MgZn2CdO4 (Amm2): steering its uniaxial stress with the strain along [010] under uniaxial stress

We look for the strain along [010] under uniaxial stress that gives MgZn2CdO4 (Amm2) a uniaxial stress of 1.56 GPa, within 0.10 GPa, using PBEsol calculations in VASP 6.6.1. The available runs cover -1.6, -0.8, +0.8 and +1.6 % and nothing in between.

Starting from −1.6 %, the calculation gives −1.44 GPa. So far the result is too low, and more stretching needs more tensile stress. That points the search toward +0.8 %, where the value becomes 0.75 GPa. A straight line through the last two runs reaches the target at about +1.69 %. The nearest available setting is +1.6 %, which gives 1.52 GPa. With the target reached within the tolerance, no further runs are needed. In total the search took three runs.